## Search for a specific band gap among crystals that contain bromine

Which of the 12 crystals that contain bromine has a band gap within 0.200 eV of 4.411 eV? I calculated the candidates in turn with PBE, using FLEUR. The crystal structures had been relaxed with r2SCAN before these calculations. Below, the candidates are listed with their mean atomic mass, known in advance.

```
candidate,structure,mean atomic mass (u)
CsMgBr3,R-3m,79.4
Cs2PbPBr,Cmmm,116.8
ScBr3,ReO3 type,71.2
CsHgIBr2,P4/mmm,124.0
RbBr,rock salt,82.7
AuBr,rock salt,138.4
Ca4IBr7,Cm,70.5
Cd2AsBr,P-6m2,94.9
CdBiS2Br,C2/m,93.1
CaBr2,rutile,66.6
InBr,Cmcm,97.4
Cs2AgSbBr6,Fm-3m,97.5
```

Among crystals that contain bromine, a higher mean atomic mass has generally gone together with a smaller band gap in earlier results. The selection here is guided accordingly. Starting with Cs2PbPBr, the result is 0.000 eV. Too low, so CaBr2 was next, as its mean atomic mass of 66.6 u is lower. The result was 4.439 eV. This is close enough: CaBr2 gives 4.439 eV, so no further candidates were calculated.